# A crystal with a prescribed shear modulus from among crystals of space group R3

Among 12 crystals of space group R3, I looked for one with a shear modulus of 48 GPa within 2 GPa, calculating the shear modulus with MACE-MPA-0 in MACE 0.3.16 for one candidate at a time. The following table gives the previously calculated mean nearest-neighbour distance for each candidate.

| candidate | mean nearest-neighbour distance (Å) |
|---|---|
| NaTiSnBiO6 | 2.077 |
| MnCo3Ge3Pb | 2.431 |
| Ni4SiGe3 | 2.408 |
| Ni4Sb3S5 | 2.352 |
| InCuGe2O6 | 1.947 |
| TiCo2SnO6 | 1.992 |
| ScRu2BiO6 | 2.104 |
| LiNbAgBiO6 | 2.070 |
| Li2TaPO6 | 1.812 |
| NaRu2BiO6 | 2.076 |
| Ga2InSb3 | 2.710 |
| AlIn3S6 | 2.488 |

I chose candidates using a trend seen in earlier results for crystals of space group R3: those with a larger mean nearest-neighbour distance mostly have a lower shear modulus. The first candidate was TiCo2SnO6, for which I obtained a shear modulus of 59 GPa. The result lies above the target, which calls for a larger mean nearest-neighbour distance. I took ScRu2BiO6, at 2.104 Å, and its calculation gave 37 GPa. A linear estimate from the last two results places the target near a mean nearest-neighbour distance of 2.048 Å. The nearest remaining candidate is LiNbAgBiO6, with 2.070 Å, which gave 47 GPa. The crystal thus meets the criterion, and the search was complete after three runs.